Calculations with MACE-MPA-0 in MACE are used to answer one question: at which share of Pt replaced by Pd does PtSi (Pnma) reach a transverse speed of sound of 2.624 km/s, within 0.020 km/s? Runs can only be made at 0, 25, 50, 75 and 100 %.

Our first run is at 25 %. It yields 2.439 km/s. That is too low. One run does not show which way to go, so a second run follows at 0 %. It gives 2.327 km/s. Drawing a straight line through the last two results, we expect the target near 66 %. We run at 75 %, the closest setting available, and obtain 2.665 km/s. The runs at 25 % and 75 % bracket the target. A run at 50 %, which lies between them, gives 2.555 km/s. We have now tried 50 % and 75 %, which sit next to each other among the settings. Their results lie on either side of 2.624 km/s, but neither is close enough. The best we can report is 75 %, with 2.665 km/s. A straight line between the two points meets the target at roughly 66 %.

The following table sums up the runs. They are listed in the same order as they were performed.

```
share replaced (%)	transverse speed of sound (km/s)
25	2.439
0	2.327
75	2.665
50	2.555
```